**Pressure and the volume per atom of ZrPtGe (half-Heusler)**

This part of the data set records a search for the pressure that brings the volume per atom of ZrPtGe (half-Heusler) to 18.14 Å³, to within 0.06 Å³, using calculations with LDA in GPAW. Because runs are possible only at 0, 3, 6 and 12 GPa, any setting outside this list lies beyond what the data set can address.

At 0 GPa, the starting point, the calculation yields 18.75 Å³. The value so far was too high, and since pressure lowers the volume per atom, the search moved to 3 GPa, which gave 18.43 Å³. From a straight line through the previous two points, the target should lie at about 5.7 GPa. The run at 6 GPa, the closest setting available, returns 18.14 Å³. As this lies within the tolerance of the target, the search ended at this point.

The table below lists every run described above in the order in which it was carried out.

```
pressure (GPa)  volume per atom (Å³)
0                              18.75
3                              18.43
6                              18.14
```